The task is to find the share of Mg replaced by Zn at which MgTe (NiAs type) has a density of 4.9 g/cm³, within 0.1 g/cm³. The runs use LDA in CP2K. Runs can be made only at 0, 16.7, 50, 83.3 and 100 %. Settings in between cannot be run.

The first run is at 16.7 %. It gives 5.2 g/cm³. This is too high. One run does not show the direction. A second run at 83.3 % gives 6.7 g/cm³. By a linear estimate the target lies near 3 %. The nearest setting available is 0 %. Result: 4.9 g/cm³. This lies within the tolerance. The search ends.